The search concerns Cs2MnFeS4 (Imm2) and asks which biaxial strain in the (001) plane brings its density to 3.52 g/cm³, within 0.01 g/cm³. The answer is obtained from PBE calculations in GPAW 26.7.0. Calculations are available only at -3, -2, -1 and 0 %.

The first run, at −2 %, gives 3.64 g/cm³. So far the result is too high. It is known that stretching a crystal usually lowers its density. The search therefore moves to −1 %, and the result there is 3.58 g/cm³.

A straight line through the two most recent results suggests the target near 0.0 %. The closest available setting is at 0 %, and there the value is 3.52 g/cm³. This satisfies the tolerance. The search therefore ends, having required three runs in total.